# Matching a prescribed longitudinal speed of sound within a set of crystals of space group P4/nmm

Among 11 crystals of space group P4/nmm, we search for one with a longitudinal speed of sound of 3.941 km/s within 0.100 km/s. Candidates are computed one by one using PBEsol in the unnamed code.

As a starting point, the table below gives the mean nearest-neighbour distance of each candidate from earlier calculations.

```json
[
  {"candidate": "ZrTiCu", "mean nearest-neighbour distance (Å)": 2.6820},
  {"candidate": "MoSiAs", "mean nearest-neighbour distance (Å)": 2.5480},
  {"candidate": "ThAsTe", "mean nearest-neighbour distance (Å)": 3.0777},
  {"candidate": "HfTaN", "mean nearest-neighbour distance (Å)": 2.1897},
  {"candidate": "V2Pd", "mean nearest-neighbour distance (Å)": 2.5520},
  {"candidate": "CoNiPt4", "mean nearest-neighbour distance (Å)": 2.5959},
  {"candidate": "ThBiTe", "mean nearest-neighbour distance (Å)": 3.2119},
  {"candidate": "HfNbN", "mean nearest-neighbour distance (Å)": 2.1686},
  {"candidate": "ThSb2", "mean nearest-neighbour distance (Å)": 3.1538},
  {"candidate": "Sc2TaNbRu4", "mean nearest-neighbour distance (Å)": 2.7202},
  {"candidate": "WSiGe", "mean nearest-neighbour distance (Å)": 2.5962}
]
```

Guided by earlier results for crystals of space group P4/nmm, in which a larger mean nearest-neighbour distance mostly accompanies a lower longitudinal speed of sound, the search picks candidates accordingly.

The first candidate, CoNiPt4, gives a longitudinal speed of sound of 4.708 km/s.

Next is Sc2TaNbRu4, whose mean nearest-neighbour distance of 2.7202 Å is larger. Its result is 5.911 km/s.

Against expectation, Sc2TaNbRu4 moves the result away from the target, so more than mean nearest-neighbour distance is at work. The search proceeds. A larger mean nearest-neighbour distance is needed, and ThBiTe (3.2119 Å) is calculated next, returning 3.315 km/s.

The linear estimate for mean nearest-neighbour distance is about 3.0933 Å. Of the remaining candidates, ThAsTe (3.0777 Å) is nearest and returns 3.912 km/s.

The result matches the target of 3.941 km/s, so this crystal is the one sought.